Find the share of C replaced by Si for which the mean nearest-neighbour distance of C (single layer) equals 1.6208 Å, within 0.0400 Å. The calculations use GFN1-xTB and run in tblite 0.8.0. Calculations are available only at 0, 37.5, 87.5 and 100 %.

We start at 87.5 %. The result is 2.0740 Å. This is too high. One run does not show which way to go. So a second run is made at 0 %. It gives 1.4185 Å.

By a linear estimate, the target is reached at about 27 %. We take 37.5 %, the nearest setting. The run gives 1.6335 Å. This meets the target of 1.6208 Å within the tolerance. The search took three runs.